## A crystal with a chosen bulk modulus among crystals of space group Pmmm

Candidates from a set of 12 crystals of space group Pmmm are calculated one at a time with PBEsol in VASP 6.6.1, until one shows a bulk modulus of 168 GPa within 6 GPa.

The table below lists the volume per atom of each candidate from earlier calculations.

| candidate | volume per atom (Å³) |
|---|---|
| Sc3GaN4 | 10.81 |
| Ti3NbSi4 | 14.48 |
| AlFeRe2 | 13.35 |
| AlCuAgPt | 14.18 |
| Nb3Al5 | 16.03 |
| MgScB4 | 9.64 |
| HfTaB4 | 9.35 |
| TiPtSi2 | 13.93 |
| TaNbO4 | 11.67 |
| Mg3ZnF8 | 11.10 |
| BaSrTiSnO6 | 13.00 |
| SrCaAsCl | 27.55 |

We rely on earlier results for crystals of space group Pmmm, in which a larger volume per atom mostly accompanies a lower bulk modulus, to select among the candidates.

For Ti3NbSi4, the first candidate, we obtain a bulk modulus of 149 GPa.

Being below the target, this points to a crystal with a smaller volume per atom, and AlFeRe2, at 13.35 Å³, yields 264 GPa.

The straight line through the last two results meets the target at a volume per atom of about 14.29 Å³, so AlCuAgPt, with 14.18 Å³, comes next. It gives 171 GPa.

With 171 GPa, AlCuAgPt satisfies the target of 168 GPa, and the search ends after three runs.